**Search over biaxial strain in the (001) plane for the volume per atom of Ge (diamond)**

At which biaxial strain in the (001) plane does the volume per atom of Ge (diamond) reach 23.25 Å³, within 0.06 Å³? Calculations with PBE in CP2K answer this. Values are available at -3.6, -2.4, -1.2 and 0 %. Other settings have no entries.

First run: at -3.6 %, 22.89 Å³. So far the result is too low. We know that stretching a crystal usually gives it more volume. This points to -1.2 %, which gives 23.63 Å³.

Drawing a straight line through the last two results puts the target near -2.4 %. The closest setting we can use is -2.4 %. The result is 23.26 Å³. That is within the tolerance. In total the search took three runs.

All runs from this search are listed below in the order they were made.

<table>
<tr><th>strain (%)</th><th>volume per atom (Å³)</th></tr>
<tr><td>-3.6</td><td>22.89</td></tr>
<tr><td>-1.2</td><td>23.63</td></tr>
<tr><td>-2.4</td><td>23.26</td></tr>
</table>